The question is which of 11 elemental crystals has an elastic constant C12 of 83 GPa, within 9 GPa. I calculated candidates one at a time using EAM in LAMMPS.

Earlier calculations already give the volume per atom for all candidates. Here they are:

```
candidate,structure,volume per atom (Å³)
Pt,hcp,15.07
Re,fcc,14.79
Au,hcp,17.03
Ti,fcc,17.93
Co,fcc,11.17
Zr,fcc,23.27
Mg,fcc,22.69
Au,P6_3/mmc,17.01
Mg,P6_3/mmc,22.73
Ag,P6_3/mmc,17.16
Ag,hcp,17.00
```

I chose the next candidate using a trend from earlier results for elemental crystals: where the volume per atom is larger, the elastic constant C12 is mostly lower.

I began with Pt and got 248 GPa. That is too high, so next is a crystal with a larger volume per atom: Mg (P6_3/mmc), with 22.73 Å³. It gives 28 GPa. To bring the value up I chose Mg (fcc), with a smaller volume per atom (22.69 Å³). It gives 29 GPa. Too low. I moved to Ti, whose volume per atom is smaller at 17.93 Å³, and got 88 GPa. Ti meets the target with 88 GPa, after four runs.